The question for HfW2Mo3N6 (P-3m1) is this: at which biaxial strain in the (11-20) plane does its density come to 12.54 g/cm³, within 0.02 g/cm³? Calculations with PBEsol in VASP will tell us. Here the choice is limited: a run can be performed at 0, +0.75, +1.5 and +2.25 %, and at no other setting.

The search opens with a run at +1.5 %, which gives 12.31 g/cm³.
To correct a value that is too low, we use the fact that stretching a crystal usually lowers its density. It points to 0 % as the next setting, for which we find 12.55 g/cm³.
That falls within the tolerance, so no further runs are needed, and the search is complete after two runs.